This section identifies a crystal among 9 crystals that contain indium whose transverse speed of sound equals 1.7 km/s within 0.1 km/s. Each candidate is calculated in turn with r2SCAN in the unnamed code.

For each candidate, the volume per atom is known from earlier calculations, as the following table shows.

```
candidate    structure  volume per atom (Å³)
AlInCu2Se4         I-4                 23.05
ThIn4C4           I4/m                 16.37
GaInAsP     I2_12_12_1                 24.10
GaInAs2          P-4m2                 25.53
ScAlGaInO6          R3                 10.57
LuGaIn2O6        P-6m2                 12.77
Al5InP6           P31m                 21.32
Al3Ga2InP6        P31m                 21.23
In2AuSb3          Imm2                 33.06
```

The choice of candidates follows a trend seen in earlier results for crystals that contain indium. In these, a larger volume per atom usually comes with a lower transverse speed of sound.

ScAlGaInO6 comes first, with a calculated transverse speed of sound of 4.2 km/s. This is too high, so we turn to a crystal with a larger volume per atom: GaInAsP, with a volume per atom of 24.10 Å³, gives 2.8 km/s. The result lies above the target, which points to In2AuSb3 with its larger volume per atom of 33.06 Å³. It yields 1.1 km/s. This is too low, so we turn to a crystal with a smaller volume per atom: GaInAs2, with a volume per atom of 25.53 Å³, gives 2.6 km/s. The search does not yield a crystal. By the guiding rule and the computed results, a suitable crystal has a volume per atom above 25.53 Å³ and below 33.06 Å³. None of the candidates left untried meets this condition. The nearest value among the results belongs to In2AuSb3 and amounts to 1.1 km/s.